This search determines the biaxial strain in its plane that brings the ionisation energy of GeS2 (single layer) to 6.35 eV, within 0.01 eV. Calculations use HSE06 and are performed in VASP. Atomic positions and cell parameters were taken from a preceding PBE relaxation. Runs are available only at the following settings: -0.8, 0, +0.8 and +1.6 %.

The initial calculation at 0 % yields 6.44 eV. This is above the target. One run does not show in which direction to move, so a second run is made at -0.8 %. It gives 6.35 eV. The result agrees with the target of 6.35 eV within the tolerance. The search is complete after two runs.